Matching a wanted transverse speed of sound within crystals that contain silver

We look for a crystal with a transverse speed of sound of 1.45 km/s, give or take 0.04 km/s, among 14 crystals that contain silver. Each candidate is calculated in turn with PET-OMat-S in UPET 0.3.1.

The mean atomic mass is known beforehand for all candidates and is given in the following table.

| candidate | mean atomic mass (u) |
|---|---|
| AgMo (P2_1/m) | 101.91 |
| Ni4CuAgSn2 (P4/mmm) | 80.45 |
| AlTlAg2S4 (I-4) | 71.92 |
| NiCu2Ag (R-3m) | 73.41 |
| TiAl2Ag (Heusler) | 52.43 |
| ZrNbAg2 (Amm2) | 99.97 |
| Al6Co3AgIr2 (P-3m1) | 69.25 |
| CuAgHgSiTe4 (I-4) | 113.81 |
| In8Co2AgAu (P422) | 111.77 |
| Cu3Ag7Pd2Sn4 (Pm) | 102.09 |
| CuAgRu (P3m1) | 90.83 |
| Al2CuAg (R3m) | 56.34 |
| TiAgPt2 (P-6m2) | 136.47 |
| Ni3CuAg2 (P3m1) | 75.89 |

In crystals that contain silver, as earlier results show, the transverse speed of sound mostly decreases as the mean atomic mass becomes higher. This served as our guide in the search. For In8Co2AgAu, the first candidate, the calculated transverse speed of sound is 1.32 km/s. The result is below the target. We therefore pick Cu3Ag7Pd2Sn4, whose mean atomic mass is lower at 102.09 u, and obtain 1.47 km/s. This crystal therefore meets the requirement, which completes the search after two runs.